To find a crystal with a volume per atom of 24.8 Å³ (within 0.5 Å³) among 8 crystals that contain zinc, I ran r2SCAN calculations in the unnamed plane-wave code, one candidate after another. For guidance, the table below gives the known mean atomic mass of each candidate.

```
candidate          structure  mean atomic mass (u)
ZnCd3SeS3                R3m                 72.22
Zn2Pb2As3P               R3m                100.11
ZnCd3Se2S2              Cmm2                 78.08
ZnCu                    Pmma                 64.46
ScZnTlO4                 R3m                 54.10
Mg2ZnCdO4               C2/m                 36.30
ZnAlCuSe3                 Cm                 65.47
CsZnF3      cubic perovskite                 51.06
```

Earlier results for crystals that contain zinc show that those with a higher mean atomic mass mostly have a larger volume per atom, and I used that to guide the choice.

1. ZnCu was calculated first and gave a volume per atom of 12.5 Å³.
2. That is too low, so the next candidate had a higher mean atomic mass: Zn2Pb2As3P, at 100.11 u. It gave 25.9 Å³.
3. With the result too high, I turned to ZnCd3Se2S2, which has a lower mean atomic mass (78.08 u), and obtained 25.4 Å³.
4. Since the result is above the target, I picked ZnCd3SeS3, whose mean atomic mass is lower, at 72.22 u. It came out at 24.6 Å³.

So this is the crystal in question, and the search ended after four runs.